The question for MgZnSe2 (P3m1) is this: at which strain along [1-100] under uniaxial stress does its volume per atom come to 25.320 Å³, within 0.009 Å³? Calculations with PBE in VASP will tell us. We should keep in mind that runs are possible only at -1, -0.5, 0, +0.5 and +1 %.

The first run, at 0 %, gives 25.267 Å³.

So far the result is too low. Physics tells us that stretching a crystal usually gives it more volume, and following that hint we move to +0.5 %, where the value comes out at 25.314 Å³.

This meets the target of 25.320 Å³ within the tolerance, which brings the search to an end.